The task: find the pressure that gives YGaIn2N4 (Pm) a lattice parameter b of 3.5105 Å, within 0.0030 Å. We calculate with optB88-vdW in SIESTA. The runs exist for 0, 1.5, 3 and 6 GPa, and for no other settings.

The first run, at 1.5 GPa, gives 3.5490 Å.

Here pressure usually shortens the lattice parameters. Our result is too high, so 6 GPa is the sensible next step. It yields 3.5090 Å. That is close enough to 3.5105 Å, and we stop here after two runs.